The lattice parameter c of CdAu2Pt2Ge (P-6m2) is to reach 5.594 Å, within 0.003 Å, by choice of the pressure. Runs use PBE in VASP 6.6.1. Calculations can be run at 0, 1.5, 3 and 4.5 GPa only.

The first run, at 1.5 GPa, gives 5.614 Å. The current value is too high. It is known that pressure usually shortens the lattice parameters. The next setting is therefore 4.5 GPa, giving 5.575 Å. By a straight line through the last two runs, the target lies near 3.0 GPa. At 3 GPa, the nearest available setting, the result is 5.594 Å. This is within the tolerance. The search is complete after three runs.

The following table collects the runs in the sequence in which they were performed.

| pressure (GPa) | c (Å) |
|---|---|
| 1.5 | 5.614 |
| 4.5 | 5.575 |
| 3 | 5.594 |